Which of 8 crystals of space group Imm2 has a formation energy of −0.950 eV/atom, within 0.040 eV/atom? The candidates are calculated one by one with MACE-MPA-0 in MACE 0.3.16. The following table lists the volume per atom of the candidates, taken from earlier calculations.

```
candidate	volume per atom (Å³)
Nb4SiGe2Sn3	21.097
Hf2Nb3C2N3	11.440
Ga5Sb4N	25.520
AlGaTlP3	22.878
ZnSiO3	9.164
NiPt	13.492
AlGa4Sb3As2	27.193
B3P2N	10.080
```

For crystals of space group Imm2, earlier results indicate that the formation energy is mostly higher where the volume per atom is larger. The choice of the next candidate follows this.

A first calculation for ZnSiO3 yields −2.198 eV/atom. As the value falls short of the target, the next candidate is chosen with a larger volume per atom. This is Nb4SiGe2Sn3 (21.097 Å³), which yields 0.026 eV/atom. Since the value is too high, a candidate with a smaller volume per atom follows, namely Hf2Nb3C2N3 with 11.440 Å³. The calculation gives −1.109 eV/atom. A straight line through the last two results puts the target at a volume per atom of about 12.793 Å³. Of the remaining candidates, NiPt comes nearest (13.492 Å³), and it gives −0.068 eV/atom. The search ends here without a match. Taken together with the guiding rule, the results so far place the volume per atom of the wanted crystal between 11.440 Å³ and 13.492 Å³, yet none of the untried candidates falls in this interval. The closest result, obtained after four runs, was that of Hf2Nb3C2N3, at −1.109 eV/atom.